## Target minimum direct gap in crystals of space group Imma

We search 10 crystals of space group Imma for a minimum direct gap of 5.03 eV, within 0.20 eV. One candidate is calculated at a time, with PBE0@PBE in GPAW. Structure relaxation was done with PBEsol prior to the calculations listed here. Candidates and their known mean atomic mass:

```
candidate  mean atomic mass (u)
YAlO3                     32.78
MgAlGaO4                  26.43
YAlSe3                    70.56
NaAlH2CO5                 14.40
Si2GeN4                   26.40
LaYHf2O7                  63.34
Si2Ge                     42.93
MgGa2O4                   32.54
LaAlO3                    42.78
PtSnS4                    73.67
```

Among crystals of space group Imma, a higher mean atomic mass mostly goes with a smaller minimum direct gap. Earlier results show this, and the search uses it. Candidate 1 is NaAlH2CO5, with a result of 8.13 eV. This is too high. So a crystal with a higher mean atomic mass is next: Si2Ge, with 42.93 u. It gives 2.18 eV. A straight line through the last two results puts the target at a mean atomic mass of about 29.26 u. Among those left, MgAlGaO4 comes nearest (26.43 u). It gives 6.44 eV. The last two results give a linear estimate: a mean atomic mass of about 31.89 u. Of the candidates left, MgGa2O4 is closest, at 32.54 u. It gives 5.16 eV. The search is complete. This is the crystal it was looking for.